The search concerns 10 crystals that contain germanium. The aim is to find one with a band gap of 2.9 eV ± 0.1 eV, calculating the candidates one at a time with PBEsol in Quantum ESPRESSO. Prior to the calculations, each structure was relaxed using LDA. The table gives the known mean atomic mass for every candidate.

| candidate | structure | mean atomic mass (u) |
|---|---|---|
| Mg4SiGe3N8 | P1 | 28.5 |
| Si2GeO6 | C222 | 25.0 |
| Ge3N4 | P6_3/m | 39.1 |
| Zn2SiGeN4 | Pc | 35.9 |
| Si4GeC5 | R3m | 24.5 |
| CoNiSiGe | Pmn2_1 | 54.6 |
| SiGe7 | R3 | 67.1 |
| SiGe2Sn | R3m | 73.0 |
| Ge7C | R3 | 65.1 |
| NiPdSiGe | Pm | 66.5 |

Among crystals that contain germanium, a higher mean atomic mass has mostly gone with a smaller band gap in earlier results. The choice of candidates follows this. The search starts with Mg4SiGe3N8, which gives 3.3 eV. To bring the value down, a candidate with a higher mean atomic mass is taken: Zn2SiGeN4, at 35.9 u. The result is 2.8 eV. This is the crystal sought. The search ends after two runs.